Goal: the biaxial strain in the (0001) plane that brings the density of Zn2SeS (P6_3mc) to 4.48 g/cm³, within 0.01 g/cm³. Each run is a calculation with PBE in GPAW. The setup allows runs at 0, +1, +2 and +3 %, with no settings in between or beyond these.

At 0 % the result is 4.61 g/cm³. The value so far is too high. Since stretching a crystal usually lowers its density, the next run moves to +1 %, which gives 4.55 g/cm³.

A straight line through the last two runs reaches the target at about +2.2 %. The nearest available setting is +2 %, which gives 4.48 g/cm³. The target of 4.48 g/cm³ is now met within the tolerance, so the search ends after three runs.